Using AM05 in Elk, we look for the pressure that brings the product of resistivity and mean free path of K (bcc) to 16.5 ×10⁻¹⁶ Ω m², within 0.3 ×10⁻¹⁶ Ω m². Before any of this, the structures had been relaxed with a different method, PBE. What we have to work with is a fixed set of settings, namely 0, 1, 2, 3 and 4 GPa.

The first run is at 0 GPa, and it comes out at 22.3 ×10⁻¹⁶ Ω m². The first run lay at the limit of the available settings, and its value is too high. Of the settings left, 2 GPa is taken next. The result is 18.4 ×10⁻¹⁶ Ω m². From the last two runs, a straight line suggests about 3.0 GPa. So 3 GPa is next, being the nearest we have, and it comes out at 17.3 ×10⁻¹⁶ Ω m². Drawing a straight line through the last two points puts the target near 3.7 GPa, so we go to 4 GPa, the closest available setting, and get 16.5 ×10⁻¹⁶ Ω m². That result is within the tolerance, and the search ends.

If you want the whole sequence at a glance, every run so far is in the table below, in the order it was made.

| pressure (GPa) | resistivity × mean free path (×10⁻¹⁶ Ω m²) |
|---|---|
| 0 | 22.3 |
| 2 | 18.4 |
| 3 | 17.3 |
| 4 | 16.5 |